At which biaxial strain in its plane does the ionisation energy of GaTe (single layer) come to 5.064 eV, within 0.007 eV? I used PBEsol calculations in VASP to find out. The answer has to come from runs at -1, -0.5, 0, +0.5 and +1 %, as I cannot run at any other setting.

A first calculation at 0 % gives 4.993 eV. The value is too low. With a single run the direction is not yet clear, so I tried +1 % next, which gives 5.067 eV. With this result the search is finished, after two runs in total.